The question here is which of 9 crystals of the WC type has a net spin moment per atom of 0.928 μB, within 0.030 μB, with the net spin moment per atom calculated for one candidate at a time at the SCAN level in VASP 6.6.1. The crystal structures used here had previously been relaxed with PBEsol.

Earlier calculations provide the density of states near the Fermi level for every candidate, as summarised below.

| candidate | DOS within 0.2 eV of the Fermi level (states/eV per atom) |
|---|---|
| MgCo | 0.84 |
| CoCu | 0.49 |
| FeCu | 0.61 |
| CoAg | 0.46 |
| ZnCo | 0.63 |
| FeNi | 0.70 |
| CoRh | 0.77 |
| FePt | 0.83 |
| FePd | 0.96 |

The choice of candidates was guided by earlier results for crystals of the WC type, in which a higher density of states near the Fermi level is mostly accompanied by a larger net spin moment per atom.

Calculated first, FeNi has a net spin moment per atom of 1.726 μB.

Too high a result leads next to CoCu, whose density of states near the Fermi level of 0.49 states/eV per atom is lower, and the calculation gives 0.865 μB.

As the result falls short of the target, the search turns to a crystal with a higher density of states near the Fermi level, namely FeCu (0.61 states/eV per atom), and obtains 1.387 μB.

After three runs, the search ends without a match. Both the accumulated results and the selection rule point to a density of states near the Fermi level between 0.49 states/eV per atom and 0.61 states/eV per atom for the sought crystal, but no remaining candidate lies in this range, and the nearest result, 0.865 μB, belongs to CoCu.